# Selecting a crystal by ionisation energy among films that contain chlorine

We seek, among 11 films that contain chlorine, one whose ionisation energy is 5.44 eV within 0.10 eV, calculating the ionisation energy of one candidate at a time with LAK in VASP. Structural relaxation was done separately, with PBEsol.

Earlier calculations give the following values of band gap for the candidates.

<table>
<tr><th>candidate</th><th>crystal structure</th><th>film</th><th>band gap (eV)</th></tr>
<tr><td>Al2Ga2SbP2Cl3(100)</td><td>–</td><td>10 Å, Sb at the surface</td><td>1.77</td></tr>
<tr><td>BaPCl(010)</td><td>Cc</td><td>4.7 Å</td><td>1.75</td></tr>
<tr><td>BaHCl(100)</td><td>–</td><td>9 Å, Ba at the surface</td><td>4.15</td></tr>
<tr><td>Li4PCl(11-20)</td><td>R-3m</td><td>10.5 Å</td><td>1.64</td></tr>
<tr><td>BaSrH2Cl2(100)</td><td>–</td><td>9 Å, Sr at the surface</td><td>4.55</td></tr>
<tr><td>LiCl(001)</td><td>rock salt</td><td>10.2 Å</td><td>6.79</td></tr>
<tr><td>BaPbH2Cl2(100)</td><td>–</td><td>9 Å, Pb at the surface</td><td>2.64</td></tr>
<tr><td>RbCl(110)</td><td>CsCl type</td><td>16.5 Å</td><td>5.17</td></tr>
<tr><td>Li3ICl2(100)</td><td>I4/mmm</td><td>7.8 Å</td><td>3.71</td></tr>
<tr><td>Sr2ICl3(010)</td><td>–</td><td>13 Å, I at the surface</td><td>4.21</td></tr>
<tr><td>NaCl(110)</td><td>rock salt</td><td>4.0 Å</td><td>5.25</td></tr>
</table>

For films that contain chlorine, earlier results indicate that band gap and ionisation energy mostly rise together: a larger band gap usually means a higher ionisation energy. The next candidate is picked on this basis.

1. The first candidate is NaCl(110). Its ionisation energy: 6.93 eV.
2. Since the last result is too high, the next candidate has a smaller band gap: BaPbH2Cl2(100), at 2.64 eV, giving 5.15 eV.
3. Since the last result is too low, the next candidate has a larger band gap: Li3ICl2(100), at 3.71 eV, giving 5.42 eV.

The target is 5.44 eV, and this crystal meets it. Total: three runs.